We looked for the strain along [010] under uniaxial stress that brings the uniaxial stress of CoNiGe2 (Pmc2_1) to −0.863 GPa, with a tolerance of 0.200 GPa, using LDA in the unnamed plane-wave code. Our choice was restricted to the settings we could actually run, which were -1, -0.5, +0.5 and +1 %.

The first run, at −1 %, gives −1.516 GPa.

Our current value is too low. From physics we expect that more stretching needs more tensile stress. Following that, we chose −0.5 %, and it gave −0.761 GPa. We stopped here, since this result is within the tolerance. In total the search took two runs.